## Target effective hole mass for BaClF (P4/nmm): search over pressure

Goal: an effective hole mass of 1.488 mₑ for BaClF (P4/nmm), within 0.010 mₑ, by varying the pressure. All runs use PBE in CP2K. Runs are possible only at 0, 1.5, 3 and 4.5 GPa.

Starting at 0 GPa, the result is 1.682 mₑ.

The first run used an end of the available range and gave a value above the target. Only settings on one side remain, so 3 GPa is run next. It gives 1.482 mₑ.

The tolerance is met, which completes the search after two runs.

By interpolation, the setting for exactly 1.488 mₑ is about 2.91 GPa.